The strain along [111] under uniaxial stress is varied until the mean nearest-neighbour distance of Ti3Ir (Pm-3n) equals 2.570 Å to within 0.001 Å. Each run is a calculation with PET-MAD-S 1.6 in UPET. Calculations are available only at the following settings: -2.4, -1.6, -0.8 and 0 %.

At -2.4 %, the starting point, the calculation returns 2.561 Å. The present value is too low. As stretching a crystal usually moves its atoms apart, the appropriate next setting is -0.8 %. The calculation at this setting gives 2.570 Å. The result matches the target within the tolerance, and the workflow stops after two runs.